We sought which of 14 crystals of space group P6/mmm has a basal-plane product of resistivity and mean free path of 14.0 ×10⁻¹⁶ Ω m², within 0.5 ×10⁻¹⁶ Ω m², calculating the basal-plane product of resistivity and mean free path one candidate at a time with r2SCAN in the unnamed code. The Fermi velocity of each candidate is known from earlier calculations and is listed in the following table.

```
candidate  mean Fermi velocity (×10⁵ m/s)
TaCu2                               5.471
NbAl2                               4.328
Cu2W                                2.852
NbB2                                8.532
TaP2                                7.553
TaB2                                9.081
YGa2                                6.856
TaC2                                7.946
SrGa2                               5.744
Al2Mo                               4.026
NbC2                                8.403
Cu2Mo                               3.001
W                                   3.690
TiCu2                               4.335
```

Since earlier results for crystals of space group P6/mmm show that a higher Fermi velocity mostly goes with a smaller basal-plane product of resistivity and mean free path, the candidates are chosen with this in mind. The first candidate is TaC2, with a calculated basal-plane product of resistivity and mean free path of 4.7 ×10⁻¹⁶ Ω m². The value lies below the target, and the next candidate, TaCu2, has a lower Fermi velocity of 5.471 ×10⁵ m/s. It yields 30.5 ×10⁻¹⁶ Ω m². A linear estimate from the last two results places the target near a Fermi velocity of 7.054 ×10⁵ m/s. The closest remaining candidate is YGa2, with 6.856 ×10⁵ m/s. It gives 14.4 ×10⁻¹⁶ Ω m². Since this lies within the tolerance, this crystal is the one that was looked for, and three runs were needed in all.